Runs with PBE in SIESTA determine at which biaxial strain in the (0001) plane the density of RhMo (R-3m) comes to 11.230 g/cm³, within 0.020 g/cm³. Calculations can be run at -1, 0, +1 and +2 % only.

Starting at 0 % gives 11.078 g/cm³.
So far the result is too low, and because stretching a crystal usually lowers its density, the search moves to −1 %: 11.238 g/cm³.
That is close enough to the target, so the search stops here.
Exactly 11.230 g/cm³ lies at about −0.95 %, by interpolation between runs.